Finding the biaxial strain in the (001) plane that gives Si3GeO8 (Cmmm) the wanted in-plane stress

Using rigid-ion Morse in LAMMPS 22 Jul 2025, we search for the biaxial strain in the (001) plane that gives Si3GeO8 (Cmmm) an in-plane stress of -3.9 GPa, within 0.7 GPa. Calculations were possible only at -1.6, -0.8, +0.8 and +1.6 %.

Our first run is at -1.6 %, and it comes out at -7.6 GPa. The value so far is too low. Since more stretching needs more tensile stress, the next setting should lie on the side that corrects this, so we try -0.8 %, which gives -3.6 GPa. The result is within the tolerance, so the search is complete after two runs in total. Between the runs, an interpolation gives about -0.860 % for exactly -3.9 GPa.